Using UPET with PET-OMat-S, we vary the share of Ag replaced by In for Ag2O3 (Fdd2) until its lattice parameter b comes to 13.51 Å, within 0.03 Å. We can run the calculation at 0, 8.33, 12.5 and 25 %, but not at any other setting.

The search begins at 12.5 %, which gives 13.06 Å. The result falls short of the target. To find the direction, we run at 8.33 % and obtain 13.04 Å. The last step went the wrong way, so the next run is at 25 %, on the other side. It gives 13.52 Å. That meets the target of 13.51 Å within the tolerance. The search ends after three runs.